In this part we want to find which of 13 crystals that contain arsenic has a density of 4.38 g/cm³, within 0.07 g/cm³. The density is calculated for one candidate at a time with PBE+D3(BJ) in SIESTA 5.4.2. Here is the mean atomic mass of each candidate, which is known before the search starts.

```
candidate   structure  mean atomic mass (u)
Ga4InAs5          R3m                  76.8
Ga2SbAs         P-4m2                  84.0
Al8As3P5           Pm                  37.2
GaIn3As4        P-43m                  89.2
CaCd2As2        P-3m1                  82.9
In3As2N         I-4m2                  84.7
GaInAsP          Pmm2                  72.6
In4As3P            Pm                  89.4
In8As3P5           Pm                  81.1
Ga8As3P5           Pm                  58.6
Cs3RbAs4O8         Pm                  57.0
Al2SbAs         P-4m2                  62.7
AlIn3As3P        P3m1                  78.4
```

Earlier results for crystals that contain arsenic show that those with a higher mean atomic mass mostly have a higher density. We used this to guide which candidate to try. We started with Ga8As3P5, which gives 4.51 g/cm³. Since this is too high, the next candidate should have a lower mean atomic mass. We chose Cs3RbAs4O8 (57.0 u) and got 4.41 g/cm³. This matches 4.38 g/cm³ within the tolerance, so the search is over.